Minimum direct gap of Si3Ge (R3m) as a function of pressure

At which pressure does Si3Ge (R3m) have a minimum direct gap of 2.275 eV, within 0.009 eV? To be answered by B3PW91 calculations in PySCF. Geometry from a prior relaxation with PBEsol. Runs are available only at 0, 1, 2, 3 and 4 GPa.

Initial setting 0 GPa, result 2.250 eV. Result of the first run is below the target. That run already sat at the limit of the range, so the search can only move one way. 1 GPa gives 2.294 eV. Between 0 GPa and 1 GPa, which are neighbours among the available settings, the result passes 2.275 eV, but neither run is within tolerance. Best available: 1 GPa, 2.294 eV. Estimated crossing by linear interpolation: about 0.6 GPa.